Calculations with PET-MAD-S 1.6 in UPET 0.3.1 are used to find the pressure at which the volume per atom of Ba2NbBiO6 (P4/mmm) is 14.97 Å³, within 0.03 Å³. The set of settings at which runs are possible is limited to 0, 1.5, 3, 4.5 and 6 GPa.

The search begins at 0 GPa, where the value is 15.69 Å³. The current value is too high. It is known that pressure lowers the volume per atom. The search therefore moves to 1.5 GPa, which yields 15.51 Å³.

The straight line through the two most recent results meets the target at roughly 6.0 GPa. At 6 GPa, the nearest setting that can be used, the calculation gives 14.99 Å³. With this result inside the tolerance, the search ends.